Target: a formation energy of −2.02 eV/atom, within 0.10 eV/atom. Candidates: 11 crystals of space group C2/m. Method: r2SCAN in GPAW 26.7.0, one calculation at a time.

Known beforehand: the mean atomic mass of every candidate.

```
candidate  mean atomic mass (u)
Y3Sc4N7                    38.9
Mg5ZnO6                    23.6
Pb4Te2SeS                 149.4
Cu3SbTe4                  102.8
Pb10SeS9                  122.0
TaNb5C2N4                  60.5
Ta2NbAl9                   58.1
HfTi3O8                    37.5
Cd3Ag2Sn                  111.9
Hf4Ti3N7                   68.3
FeCo2Se4                   69.9
```

Among crystals of space group C2/m, earlier results link the two properties. When the mean atomic mass is higher, the formation energy is mostly higher. The choice follows this.

1. The first candidate is HfTi3O8. Its formation energy comes out at −3.39 eV/atom.
2. The result is below the target. So the next pick is FeCo2Se4, with a higher mean atomic mass of 69.9 u. It gives −0.30 eV/atom.
3. A straight line through the last two results puts the target at a mean atomic mass of about 51.9 u. Of the candidates left, Ta2NbAl9 comes nearest, at 58.1 u. It gives −0.41 eV/atom.
4. The last result is too high. So a crystal with a lower mean atomic mass is next: Y3Sc4N7, with 38.9 u. It gives −2.05 eV/atom.

The result is within the tolerance. The search ends with this crystal.